**LaAlO3 (cubic perovskite): finding the share of La replaced by Lu for a given lattice parameter a**

Target: a lattice parameter a of 3.7853 Å for LaAlO3 (cubic perovskite), within 0.0070 Å. Variable: share of La replaced by Lu. Method: r2SCAN in the unnamed code. The set of possible settings is fixed. It consists of 0, 25, 50, 75 and 100 %.

The search begins at 50 %, with a result of 3.7219 Å. Too low. A single run cannot tell which way to go. The next run is at 0 %: 3.7871 Å. That meets the tolerance, and the search stops after two runs.